For Al2O3 (Pna2_1), the biaxial strain in the (010) plane is sought at which the strain normal to the plane equals -0.801 % to within 0.200 %. The calculations use PBE in VASP 6.6.1. Calculations are possible at -2.4, -1.2, +1.2 and +2.4 % and at no other settings.

The first run, at +2.4 %, gives -1.790 %. As a crystal that is stretched in a plane usually gets thinner across it, and the present result is too low, the setting -1.2 % lies on the appropriate side. Its run gives 1.006 %. Drawing a straight line through the last two results places the target at about +1.1 %. The run is made at +1.2 %, the nearest setting, and gives -0.930 %. The result lies within the tolerance of the target value, so the search is complete after three runs.